Which biaxial strain in the (110) plane brings the minimum direct gap of Si (diamond) to 2.481 eV within 0.020 eV? Runs with rSCAN in VASP answer this. The available settings are 0, +0.75, +1.5 and +2.25 %. No other settings can be run.

First run: 0 %, giving 2.743 eV. After a first run at the end of the range that came out too high, only one direction is left. +1.5 % gives 2.470 eV. This is within the tolerance, so the search ends.